Tuning the density of In2O3 (Pbcn) by biaxial strain in the (001) plane

Calculations with MACE-MPA-0 in MACE were used to determine at which biaxial strain in the (001) plane the density of In2O3 (Pbcn) came to 7.119 g/cm³, within 0.006 g/cm³. The calculations were restricted to the settings 0, +0.5, +1 and +1.5 %, and no other values were accessible.

A first run was made at 0 % and gave 7.198 g/cm³. The value so far was too high. Since stretching a crystal usually lowers its density, the next run used +0.5 %, which gave 7.157 g/cm³. A linear estimate from the last two runs put the target at about +0.96 %, so the next run was made at the nearest available setting, +1 %. It gave 7.116 g/cm³. The search was therefore finished, having reached 7.119 g/cm³ within the tolerance.